The aim is to find the biaxial strain in the (001) plane at which the volume per atom of BaSrCd4Si4 (Cm) reaches 24.6 Å³, within 0.1 Å³. This is determined by calculations with PET-OMat-S in UPET 0.3.1. Runs can be carried out at 0, +1, +2 and +3 % and at no other settings.

At 0 %, the first calculation yielded 24.0 Å³.

It is known that stretching a crystal usually gives it more volume. Because the current value is too low, +2 % was chosen next, and it yielded 24.6 Å³.

The required value of 24.6 Å³ is reproduced within the tolerance. No further settings were tried.